Worked exercise: from a list of 11 crystals of space group Cm, identify one with an effective electron mass of 0.344 mₑ, give or take 0.010 mₑ. The calculations use PBE in GPAW and are done one by one. Before these calculations were made, each structure was relaxed using PBEsol.

For each candidate the band gap has been calculated before, and the values are listed in the table.

| candidate | band gap (eV) |
|---|---|
| Al3InB2P6 | 0.46 |
| AlGaInSb3 | 0.35 |
| AlGa4InAs2P4 | 1.29 |
| Mg5HgTe2Se3S | 1.48 |
| LuAl2GaO6 | 3.34 |
| Al2GaIn3N6 | 1.01 |
| Cs6ZnSnSe6 | 1.56 |
| Y3AlGa2N6 | 1.66 |
| Nb2B2SO7 | 1.11 |
| Al2In3SbP4 | 0.84 |
| Al3InSbAs3 | 0.68 |

We are guided by earlier results for crystals of space group Cm: within this group, a larger band gap mostly goes with a larger effective electron mass. For the first candidate, Al2GaIn3N6, we obtain an effective electron mass of 0.141 mₑ. That is too low, so we turn to a crystal with a larger band gap: AlGa4InAs2P4, whose band gap is 1.29 eV. It gives 0.100 mₑ. This result for AlGa4InAs2P4 runs against the rule of thumb, showing that other things besides the band gap matter. The search continues. To bring the value up, we move to Y3AlGa2N6, whose band gap of 1.66 eV is larger. Its result is 0.252 mₑ. To bring the value up, we move to LuAl2GaO6, whose band gap of 3.34 eV is larger. Its result is 0.348 mₑ. That matches the target of 0.344 mₑ, so this crystal is the one sought.